## A search of crystals of three elements by effective electron mass

I used PBEsol in GPAW 26.7.0 to find which of 9 crystals of three elements reaches an effective electron mass of 0.154 mₑ. The tolerance was 0.030 mₑ, and each run covered one candidate. Before these calculations, the structures were relaxed with HSE06. I looked up the band gap for each candidate in earlier calculations. The table below lists them.

```
candidate,band gap (eV)
B2AsP (P-4m2),0.86
TiSiO4 (F-43m),4.01
SnSiO4 (F-43m),3.03
AuSbTe (C2/c),0.37
InAsO3 (R3m),2.40
Ag2SiSe3 (Cmc2_1),0.45
Bi2SeO2 (I4/mmm),0.38
TaGaO4 (P2/c),3.35
B2SbAs (P-4m2),0.49
```

Earlier results tell us something about crystals of three elements. When the band gap is larger, the effective electron mass is mostly larger too. I relied on that.

I started with InAsO3, which gives 0.453 mₑ.

That is too high. So the next candidate has a smaller band gap: B2SbAs, at 0.49 eV. It gives 0.315 mₑ.

The value is too high. Next came Bi2SeO2, with a smaller band gap of 0.38 eV. That gives 0.158 mₑ.

So this is the crystal that meets 0.154 mₑ.